**Finding the strain along [010] under uniaxial stress that gives VPt (Pmma) the wanted maximum zone-centre phonon frequency without LO shift**

Using LAMMPS with MEAM, I searched for the strain along [010] under uniaxial stress at which the maximum zone-centre phonon frequency without LO shift of VPt (Pmma) comes to 309.2 cm⁻¹, within 5.0 cm⁻¹. For this check, the available settings are -1.6, -0.8, 0, +0.8 and +1.6 %, so the answer has to come from one of those.

At 0 % the result is 334.5 cm⁻¹. Above target. To see which way to go, the next run is at +0.8 %, with 367.0 cm⁻¹.

A linear estimate gives about -0.62 %. The closest available setting is -0.8 %, with 309.1 cm⁻¹. Close enough to the target of 309.2 cm⁻¹. Done after three runs.

For reference, these are all the runs from this search, in the order they were carried out.

| strain (%) | max. phonon at Γ, no LO shift (cm⁻¹) |
|---|---|
| 0 | 334.5 |
| 0.8 | 367.0 |
| -0.8 | 309.1 |